### Screening of crystals of space group Pmm2 for a target effective electron mass

The target is an effective electron mass of 0.6 mₑ, with a tolerance of 0.1 mₑ, and the candidates are 8 crystals of space group Pmm2. Their effective electron mass is calculated individually with r2SCAN+rVV10 in VASP 6.6.1. Before these calculations, the structures were relaxed with PBE. Values of the band gap are available for every candidate from prior calculations. They are given in the table.

| candidate | band gap (eV) |
|---|---|
| KHf2BiO6 | 3.602 |
| CdHgPCl | 1.174 |
| Mg3CdTe3S | 1.871 |
| CdPb3Te3S | 0.570 |
| KSn2BiO6 | 1.598 |
| AlGaInN3 | 1.383 |
| Zn3CdTe3S | 0.929 |
| Ba3ZrTi2O9 | 2.504 |

The selection relies on a trend found earlier for crystals of space group Pmm2: a larger band gap mostly accompanies a larger effective electron mass.

The first calculation, for AlGaInN3, yields an effective electron mass of 0.2 mₑ. The result falls short of the target. The next candidate is therefore Ba3ZrTi2O9, whose band gap is larger at 2.504 eV. Its result is 0.8 mₑ. By a linear estimate, the target corresponds to a band gap of about 2.130 eV. The candidate nearest to this, Mg3CdTe3S at 1.871 eV, yields 0.2 mₑ. The three runs made did not yield the wanted crystal. Its band gap is expected to lie between 1.871 eV and 2.504 eV, an estimate based on the results so far and on the rule that directed the search. Every untried candidate lies outside this interval. The closest value obtained was 0.8 mₑ, for Ba3ZrTi2O9.